Screening films that contain gallium by ionisation energy

Using VASP with r2SCAN+rVV10, we calculate the ionisation energy of 11 films that contain gallium, one at a time, looking for a value of 5.210 eV within 0.050 eV. Each crystal structure was first relaxed with PBEsol, and the calculations were then performed on the relaxed structures.

Earlier calculations give the band gap of each candidate, as listed in the table below.

```
candidate,crystal structure,film,band gap (eV)
Ga4AsPN2(11-20),–,"7 Å, P at the surface",0.859
Li2Ga2S3O(11-20),–,"8 Å, O at the surface",2.709
Ga2In2AsP2N(11-20),–,"8 Å, N at the surface",1.304
AlGaInAs3(11-20),P3m1,8.2 Å,1.351
GaInSb2(11-20),P3m1,8.9 Å,1.112
Li2Ga2SeS3(11-20),–,"8 Å, Se at the surface",2.400
Li2AlGaO4(010),C2/m,7.1 Å,3.175
GaInN2(11-20),P3m1,10.1 Å,1.009
AlGaInN3(010),Cm,14.7 Å,1.597
Ga5Sb4As(010),Cm,8.5 Å,0.841
LiGaS2(11-20),–,"8 Å, S at the surface",2.568
```

To guide the choice, we rely on earlier results for films that contain gallium: where the band gap is larger, the ionisation energy is mostly higher as well.

1. First, GaInN2(11-20) is calculated, giving an ionisation energy of 5.581 eV.
2. This is too high, so the next candidate should have a smaller band gap: Ga5Sb4As(010), with 0.841 eV. It gives 4.820 eV.
3. The last two results, joined by a straight line, point to a band gap near 0.927 eV. We therefore try Ga4AsPN2(11-20) (0.859 eV), the nearest remaining candidate, and obtain 5.293 eV.

Over three runs, no crystal matched. Taking the results and the search rule together, the band gap of the crystal sought ought to lie between 0.841 eV and 0.859 eV. No candidate left untried has a value in that range, so the search ends here. The best result was 5.293 eV, for Ga4AsPN2(11-20).